The goal here is to find, among 8 crystals of space group P4/mmm that contain oxygen, a crystal with a maximum zone-centre phonon frequency without LO shift of 926 cm⁻¹, within 2 cm⁻¹. Each candidate is calculated separately with SevenNet-0+D3(BJ) in SevenNet.

For each candidate we already have the volume per atom from previous calculations:

```
candidate  volume per atom (Å³)
SrSc2ZrO6                12.690
BaSc2ZrO6                12.989
NaHf2BiO6                13.614
Sr2TaInO6                13.880
Sc2ZrPbO6                12.737
CaZr2PbO6                14.416
LiSn2BiO6                13.243
TiAl2PbO6                10.164
```

For crystals of space group P4/mmm that contain oxygen, a larger volume per atom has mostly gone together with a lower maximum zone-centre phonon frequency without LO shift in earlier results, and this helps us decide which candidate to try.

We begin with SrSc2ZrO6. Its maximum zone-centre phonon frequency without LO shift comes out as 816 cm⁻¹. The value falls short of the target, so we go to a smaller volume per atom. For TiAl2PbO6 (volume per atom 10.164 Å³), the result is 927 cm⁻¹. Since this is close enough to 926 cm⁻¹, we have found the crystal and stop here after two runs.